Which of 11 crystals of three elements has an effective electron mass of 0.432 mₑ, within 0.020 mₑ? We calculate the effective electron mass one candidate at a time with PBE in GPAW 26.7.0. The table below lists the minimum direct gap for each candidate, taken from earlier calculations.

| candidate | structure | minimum direct gap (eV) |
|---|---|---|
| CdPdO2 | Pmna | 0.949 |
| RbReO4 | I4_1/a | 4.322 |
| Ba4Se3S | Pm-3m | 2.011 |
| AgSbS2 | R3m | 1.040 |
| Al3Sb2As | I-4m2 | 0.914 |
| ZrPb3F10 | Pmmm | 3.423 |
| HgSiO3 | C2/m | 0.551 |
| Na3Li2Cl5 | C2/m | 5.322 |
| BaSrF4 | R-3m | 6.593 |
| GeSiO3 | Amm2 | 2.998 |
| Sc3InO6 | R3 | 3.859 |

Earlier results for crystals of three elements point to a trend. A larger minimum direct gap mostly comes with a larger effective electron mass, so we pick candidates accordingly.

We start with AgSbS2. Its effective electron mass comes out as 0.172 mₑ. The result is below the target, which points to a crystal with a larger minimum direct gap. For GeSiO3, with a minimum direct gap of 2.998 eV, the value obtained is 0.582 mₑ. A linear estimate based on the last two results gives a minimum direct gap of about 2.282 eV. The closest remaining candidate, Ba4Se3S with 2.011 eV, gives 0.413 mₑ. The value is within the tolerance, so the search ends with this crystal after three runs.